The aim is to establish, by PET-OMAD-S calculations in UPET 0.3.1, the biaxial strain in the (0001) plane at which the in-plane stress of Si3N4 (P6_3/m) equals 3.710 GPa to within 0.800 GPa. The settings that can be calculated are -1.6, -0.8, +0.8 and +1.6 %. Values in between cannot be run.

The initial run was made at +1.6 % and gave 8.181 GPa. The result stands too high, and more stretching needs more tensile stress. On that basis -0.8 % is chosen next and gives -4.257 GPa.

A straight line through the last two runs suggests +0.74 %. The nearest setting that can be used is +0.8 %, giving 4.162 GPa. That lies within tolerance, and no further runs are needed.